The question was at which biaxial strain in the (001) plane the in-plane stress of Sn (diamond) came to 0.7 GPa, within 0.1 GPa. This was answered by r2SCAN calculations in VASP 6.6.1. The runs were limited to -1, -0.5, +0.5 and +1 %. No other settings were possible.

Started at −1 %. Result: −0.7 GPa.
The value so far was too low. Since more stretching needs more tensile stress, the next run used +0.5 %, on the side this pointed to, and gave 0.3 GPa.
Fitting a straight line to the last two runs gave about +1.10 %. The closest setting on hand, +1 %, was run next and gave 0.7 GPa.
This result was close enough to the target of 0.7 GPa, within the tolerance, and the search was finished.

The runs were as follows, in the order they were done.

| strain (%) | in-plane stress (GPa) |
|---|---|
| −1 | −0.7 |
| 0.5 | 0.3 |
| 1 | 0.7 |